### Reaching a target minimum optical phonon frequency in SiO2 (P3_221) by varying the biaxial strain in the (0001) plane

The task is to find the biaxial strain in the (0001) plane that brings the minimum optical phonon frequency of SiO2 (P3_221) to 125.20 cm⁻¹, within 0.90 cm⁻¹. Each run is a PBEsol calculation in VASP 6.6.1. Runs are available only at -4.5, -3, -1.5 and 0 %.

The search starts at 0 %, which gives 121.76 cm⁻¹. The search starts at the edge of the range of settings. That first value is already too low. So every remaining candidate lies on one side. Next comes -1.5 %. The result is 125.61 cm⁻¹. The target was 125.20 cm⁻¹. This result lies within the tolerance, so we stop after two runs. Interpolation gives about -1.34 % as the setting for exactly 125.20 cm⁻¹.